Which share of Ba replaced by Pb gives BaTe (rock salt) a band gap of 2.832 eV, to within 0.100 eV? Calculations with GLLB-SC in GPAW are used to find out. All structures had been relaxed with PBEsol before these calculations were made. Consider only 0, 25, 50 and 100 %, since runs at any other setting are not possible here.

The run at 100 % returns 1.345 eV. The first value is too low, and it was obtained at an end of the range. Only one direction is left. Setting 25 % gives 2.391 eV. The change was in the right direction but insufficient. Continuing to 0 % gives 3.082 eV. The search ends without a setting that meets the target 2.832 eV. The results for the neighbouring settings 0 % and 25 % bracket it, yet both lie outside the tolerance. Setting 0 % comes closest, with 3.082 eV. By linear interpolation, the target would be reached at about 9 %.